This record addresses the following question: at which biaxial strain in the (001) plane does the volume per atom of Ga2InBAs4 (Pm) reach 22.7 Å³, within 0.1 Å³? The answer is determined by calculations with SevenNet-l3i5 in SevenNet 0.13.0. Calculations are available only at the following settings: 0, +1.2, +2.4 and +3.6 %.

Starting at +2.4 %, the value obtained is 23.0 Å³. As stretching a crystal usually gives it more volume, and the value obtained so far was too high, the search continued with +1.2 %. The result was 22.7 Å³. The search therefore ends, having required two runs in total.